Among 9 crystals of space group R-3 that contain oxygen, which one reaches a band gap of 3.227 eV, within 0.100 eV? Calculations with AM05 in SIESTA 5.4.2 go through them one at a time.

Each candidate's formation energy is available from earlier work, summarised here:

```
candidate	formation energy (eV/atom)
ZnSnO3	-1.479
La2CdSiO6	-2.774
K2LiOs2O6	-1.327
La2O3	-3.351
Sc2AlBiO6	-2.700
Na2LiOs2O6	-1.335
Li2TaSbO6	-2.110
Sc2GaInO6	-2.554
TaAg2SbO6	-1.399
```

Among crystals of space group R-3 that contain oxygen, a higher formation energy has mostly gone with a smaller band gap in earlier results. That is used here to pick candidates.

We start with ZnSnO3. Its band gap comes out at 1.315 eV. Too low, so the next pick has a lower formation energy. That is Sc2GaInO6, at -2.554 eV/atom, and it comes out at 3.237 eV. This is the crystal we were looking for, found after two runs.